## Searching over the pressure for a wanted lattice parameter c of Fe2Ni5Ir (I4/mmm)

Our goal is a lattice parameter c of 7.19 Å for Fe2Ni5Ir (I4/mmm), within 0.01 Å, and the setting we can change is the pressure. We find it by running PBE calculations in VASP 6.6.1. It helps to know from the start that runs are possible only at 0, 4, 8 and 16 GPa and at no setting in between.

Our first calculation is at 0 GPa, and the result is 7.28 Å.

The value so far is too high. We know that pressure usually shortens the lattice parameters, so the next setting should lie on the side this points to. We try 8 GPa, which gives 7.19 Å.

Because this is within the tolerance, the search is finished after two runs.